Task: find which of 12 crystals of the WC type has a lattice parameter c of 3.8499 Å, within 0.0600 Å. Lattice parameter c is calculated one candidate at a time with OFR2 in VASP.

The table gives the known mean atomic mass of every candidate.

| candidate | mean atomic mass (u) |
|---|---|
| InN | 64.41 |
| LuTe | 151.28 |
| TiTe | 87.73 |
| TiN | 30.94 |
| YTe | 108.25 |
| PtRu | 148.07 |
| MoN | 54.98 |
| ZrTe | 109.41 |
| IrRu | 146.64 |
| WN | 98.92 |
| HfTe | 153.05 |
| ScN | 29.48 |

In earlier results for crystals of the WC type, the mean atomic mass and the lattice parameter c mostly rise together. A candidate with a higher mean atomic mass is therefore expected to have a larger lattice parameter c.

1. The first candidate is TiN, with a lattice parameter c of 2.7007 Å.
2. To raise the value, ZrTe (mean atomic mass 109.41 u, so higher) is tried: 3.8526 Å.

The result lies within the tolerance, so the search stops at this crystal.